A target elastic constant C33: choosing among crystals of space group P4/mmm that contain oxygen

We look for an elastic constant C33 of 180 GPa, within 7 GPa, among 13 crystals of space group P4/mmm that contain oxygen, calculating one candidate at a time with SevenNet-0 in SevenNet 0.13.0.

Each candidate's formation energy is known from earlier calculations and is shown below.

<table>
<tr><th>candidate</th><th>formation energy (eV/atom)</th></tr>
<tr><td>Sr2NbSnO6</td><td>-2.5007</td></tr>
<tr><td>Ba2GaAuO4</td><td>-1.6860</td></tr>
<tr><td>BaHfAl2O6</td><td>-2.8763</td></tr>
<tr><td>LaTiSeO2</td><td>-2.3575</td></tr>
<tr><td>CaSnSO2</td><td>-1.5574</td></tr>
<tr><td>EuNb2O6</td><td>-2.7830</td></tr>
<tr><td>TiTaPb2O6</td><td>-2.2434</td></tr>
<tr><td>HfGeSO2</td><td>-1.7127</td></tr>
<tr><td>Sr2ScTaO6</td><td>-3.1864</td></tr>
<tr><td>Sr2ScBiO6</td><td>-2.3800</td></tr>
<tr><td>BaSrTiRuO6</td><td>-2.4703</td></tr>
<tr><td>LaTiTeO2</td><td>-1.8657</td></tr>
<tr><td>LaTiSO2</td><td>-2.5917</td></tr>
</table>

For crystals of space group P4/mmm that contain oxygen, earlier results suggest that the elastic constant C33 is mostly lower when the formation energy is higher. We let this guide the search.

1. Candidate one is BaHfAl2O6, and its elastic constant C33 is 340 GPa.
2. The result is above the target, so we move to a higher formation energy. The crystal Ba2GaAuO4, at -1.6860 eV/atom, gives 108 GPa.
3. The last two results give a linear estimate of about -2.0554 eV/atom for the formation energy. Of the remaining crystals, TiTaPb2O6, at -2.2434 eV/atom, is nearest, and it gives 258 GPa.
4. From the last two results, a linear estimate gives a formation energy of about -1.9536 eV/atom. We take LaTiTeO2, the nearest remaining crystal at -1.8657 eV/atom, and get 195 GPa.
5. Draw a straight line through the last two results: it reaches the target at a formation energy of about -1.7758 eV/atom. Among those left, HfGeSO2 with -1.7127 eV/atom is nearest. Its result is 175 GPa.

That matches 180 GPa closely enough, and we have found our crystal.